The target is a formation energy of -0.3902 eV/atom, within 0.0400 eV/atom, among 11 crystals that contain sulfur. Each candidate is calculated in turn with LDA, using SIESTA. Known values of mean atomic mass for all candidates are listed below.

| candidate | structure | mean atomic mass (u) |
|---|---|---|
| InSbS3 | R3m | 66.6 |
| CdCu2SnSe3S | Cm | 78.4 |
| BaSiSO6 | F-43m | 32.6 |
| Ga8Te3Se3S2 | Pm | 77.6 |
| Co2CuS4 | spinel | 44.2 |
| In2SeS2 | P-3m1 | 74.5 |
| MgCd2S3 | Pmn2_1 | 57.6 |
| Li2Ag4S3 | P-3m1 | 60.2 |
| TaS2 | R-3m | 81.7 |
| In4TeSe2S | R3m | 97.1 |
| Hg5TeSe2S2 | R3m | 135.3 |

The choice is guided by earlier results for crystals that contain sulfur: those with a higher mean atomic mass mostly have a higher formation energy.

The search opens with CdCu2SnSe3S, whose formation energy comes out as -0.3214 eV/atom. Since the result exceeds the target, In2SeS2 follows, its mean atomic mass being lower at 74.5 u. The result is -0.4003 eV/atom. This crystal matches the target of -0.3902 eV/atom and is the one that was looked for. The search ends after two runs.